Here the task is to find, among 11 films that contain germanium, a crystal whose minimum direct gap is 0.423 eV, with a tolerance of 0.100 eV. Each candidate is calculated separately with PBEsol, running VASP.

The table below lists the mean nearest-neighbour distance of every candidate, taken from earlier calculations.

| candidate | crystal structure | film | mean nearest-neighbour distance (Å) |
|---|---|---|---|
| Ge4SnTe2S3(11-20) | R3m | 4.0 Å | 2.5142 |
| ZrGeO4(010) | P2_1/c | 7.0 Å | 1.8724 |
| SiGeN2O(001) | P2_1 | 14.4 Å | 1.7003 |
| GeO2(0001) | P3_221 | 5.7 Å | 1.6998 |
| CaGeN2(110) | I-42d | 5.7 Å | 1.9542 |
| PbGeO3(001) | C2/m | 6.7 Å | 1.9539 |
| Cd3Hg2Ge5N10(11-20) | – | 8 Å, Hg at the surface | 1.9062 |
| BaGeO3(001) | P2_12_12_1 | 19.3 Å | 1.9237 |
| HfGeO4(010) | Cmmm | 9.9 Å | 1.9359 |
| Mg4SiGe(11-20) | R-3m | 9.0 Å | 2.6997 |
| GeSnTeS(11-20) | R3m | 4.1 Å | 2.5582 |

Within films that contain germanium, earlier results point to a trend: the mean nearest-neighbour distance and the minimum direct gap mostly move in opposite directions. I choose the next candidate with this in mind. To begin, I calculate Ge4SnTe2S3(11-20) and obtain a minimum direct gap of 1.045 eV. The result is too high. The next candidate should have a larger mean nearest-neighbour distance, so I take Mg4SiGe(11-20), with 2.6997 Å, and obtain 0.435 eV. This is near enough to 0.423 eV, and I take this crystal as the one sought.